We searched 13 crystals that contain zinc for a crystal whose formation energy equals -1.121 eV/atom to within 0.090 eV/atom, calculating one candidate at a time with SevenNet-0 in SevenNet 0.13.0.

The table below gives the mean nearest-neighbour distance for each candidate, as obtained in previous calculations.

```
candidate,structure,mean nearest-neighbour distance (Å)
Zn4P2S,P4/mmm,2.485
ZnGa2Cd2GeO8,Cm,1.979
ZnIn2O4,spinel,2.101
Mg2ZnCd3Se6,P2/m,2.643
ZnAg2GeS4,I-42m,2.357
ZnCr2S4,spinel,2.371
Mg2ZnCdO4,P3m1,2.017
ZnSn5O6,P-3m1,2.453
Mg3ZnO4,Pm-3m,2.139
Mg3Zn2CdS6,Pm,2.416
Mg3ZnSi2O8,R-3m,1.799
ZnSb,Pbca,2.674
Zn5Co3Ru2,P-6m2,2.591
```

Candidates were selected using the trend found earlier for crystals that contain zinc: a larger mean nearest-neighbour distance mostly came with a higher formation energy.

1. For Zn4P2S, the first crystal calculated, the result was -0.035 eV/atom.
2. Since the value exceeded the target, the next candidate had a smaller mean nearest-neighbour distance. This was ZnIn2O4 (2.101 Å), which gave -1.549 eV/atom.
3. Fitting a straight line to the last two points gave a mean nearest-neighbour distance of roughly 2.210 Å for the target. The candidate nearest to this, Mg3ZnO4 (2.139 Å), gave -2.386 eV/atom.
4. The result of Mg3ZnO4 did not follow the expected trend and moved away from the target. This indicated that the mean nearest-neighbour distance did not account for everything, and the search proceeded. As the last result was too low, the search moved to a larger mean nearest-neighbour distance and took ZnSn5O6 (2.453 Å), giving -0.880 eV/atom.
5. According to a linear estimate, the target corresponded to a mean nearest-neighbour distance of about 2.403 Å. The next candidate was Mg3Zn2CdS6 (2.416 Å), which gave -1.071 eV/atom.

This value agreed with the target of -1.121 eV/atom within the tolerance, and the crystal was taken as the one sought.